## Finding a target isotopically pure lattice thermal conductivity at 300 K among crystals of space group P3m1

Among 8 crystals of space group P3m1, we looked for one with an isotopically pure lattice thermal conductivity at 300 K of 9.8 W/(m K), within 1.0 W/(m K). The isotopically pure lattice thermal conductivity at 300 K was calculated with PBEsol in VASP 6.6.1, candidate by candidate.

The table shows the Debye temperature of the candidates, as found in earlier calculations.

```
candidate	elastic Debye temperature (K)
Sc2InN3	429.38
Al2InP3	414.53
Al3Ga3AsP5	440.50
Ga3AsP2	395.19
MgCdTe2	165.60
CuSbS2	299.02
Al4Sb3As	293.37
InAlSb2	229.14
```

The choice followed earlier results for crystals of space group P3m1. In these, the isotopically pure lattice thermal conductivity at 300 K was mostly higher where the Debye temperature was higher.

Sc2InN3 was calculated first. The isotopically pure lattice thermal conductivity at 300 K was 46.8 W/(m K). This was too high. We picked MgCdTe2, with a lower Debye temperature of 165.60 K. The result was 4.7 W/(m K). Fitting a straight line to the last two results gave a Debye temperature of about 197.55 K. The next run was on InAlSb2, with 229.14 K. The value was 11.7 W/(m K). The search ended without a match. The results so far and the search rule put the wanted Debye temperature between 165.60 K and 229.14 K. No untried candidate lay in that range. The closest result was that of InAlSb2, at 11.7 W/(m K).